# Identifying a crystal with a set longitudinal speed of sound among crystals that contain platinum

We seek, among 11 crystals that contain platinum, a crystal whose longitudinal speed of sound equals 4.010 km/s to within 0.080 km/s. Each candidate is computed in turn with MACE-MPA-0 in MACE.

As a starting point, the table below gives the volume per atom of each candidate from earlier calculations.

| candidate | structure | volume per atom (Å³) |
|---|---|---|
| K2PtH6 | Fm-3m | 14.993 |
| Hf2AlPt | Pmmm | 18.371 |
| Pt5IrSiGe2 | Pm | 15.384 |
| Al8CuPtIr2 | C222 | 15.732 |
| PdPtSiGe | Pm | 15.778 |
| Hf3Pt | Pm-3n | 19.682 |
| Al2CoPt | Heusler | 13.115 |
| Fe2Co2NiPt | Amm2 | 12.225 |
| Pd3Pt2RuSi3 | Amm2 | 14.424 |
| CoCuPt | I4mm | 13.114 |
| Pd3PtSi4 | Amm2 | 14.183 |

For crystals that contain platinum, earlier results show that a larger volume per atom mostly goes with a lower longitudinal speed of sound. This trend guides the choice of the next candidate.

1. The calculation for Al8CuPtIr2 comes first and returns 5.353 km/s.
2. A larger volume per atom is needed, and Hf3Pt (19.682 Å³) is calculated next, returning 3.268 km/s.
3. The linear estimate for volume per atom is about 18.276 Å³. Of the remaining candidates, Hf2AlPt (18.371 Å³) is nearest and returns 3.964 km/s.

The result matches the target of 4.010 km/s, so this crystal is the one sought.